## Finding the strain along [010] under uniaxial stress that gives Ba4Ti3O10 (Cmce) a chosen uniaxial stress

We look for the strain along [010] under uniaxial stress that brings the uniaxial stress of Ba4Ti3O10 (Cmce) to 1.9 GPa, allowing a tolerance of 0.4 GPa. The calculations use MACE-MPA-0 in MACE. Since calculations could be done at -2.4, -1.2, +1.2 and +2.4 % only, the question must be answered among these values.

The first run, at -1.2 %, gives -2.2 GPa. At present the result is too low. We know that more stretching needs more tensile stress, and this points towards +2.4 %. That setting gives 3.7 GPa. From a straight line through the two latest points, the target should lie at roughly +1.3 %. A run at +1.2 %, the nearest setting to this, yields 1.9 GPa. This lies within the tolerance, so 1.9 GPa counts as reached after three runs in total.

The following table summarises each run in turn, from first to last.

```json
[
  {"strain (%)": -1.2, "uniaxial stress (GPa)": -2.2},
  {"strain (%)": 2.4, "uniaxial stress (GPa)": 3.7},
  {"strain (%)": 1.2, "uniaxial stress (GPa)": 1.9}
]
```